**Picking a crystal by its minimum optical phonon frequency from among crystals of space group Cm**

Which of 12 crystals of space group Cm has a minimum optical phonon frequency of 40.39 cm⁻¹, within 2.00 cm⁻¹? I calculated the minimum optical phonon frequency with PBEsol in the unnamed plane-wave code, one candidate at a time.

Before choosing, it helps to look at the volume per atom of the candidates, which earlier calculations have already supplied. The table below gathers them.

```
candidate     volume per atom (Å³)
In4SbAs2P                    28.98
Al4SbAs2P                    23.66
Al3In5As4P4                  24.65
Sc2TiSnO7                    13.66
CdCu2SiSeS3                  19.41
CaMg2ZnCd2S6                 23.83
Ga4SbAs2P                    23.38
B4SbAsP2                     13.52
AlInBSb3                     26.43
ZnCdHg4Se6                   27.51
CdCu2PbTeS3                  23.47
GaSb3P4                      21.29
```

Among crystals of space group Cm, earlier results suggest that a larger volume per atom mostly goes with a lower minimum optical phonon frequency. That gave me a way to choose.

First up is In4SbAs2P, with a minimum optical phonon frequency of 35.21 cm⁻¹.

Since the value is too low, I chose ZnCdHg4Se6, with a volume per atom of 27.51 Å³, which is smaller. The result is 22.89 cm⁻¹.

The rule of thumb failed for ZnCdHg4Se6, whose result moved away from the target. So the volume per atom is only part of the picture, and I continued. Since the value is too low, I chose Al3In5As4P4, with a volume per atom of 24.65 Å³, which is smaller. The result is 43.02 cm⁻¹.

The result is above the target, so I picked AlInBSb3, whose volume per atom is larger at 26.43 Å³. It gives 41.33 cm⁻¹.

So this is the crystal the search was meant to find.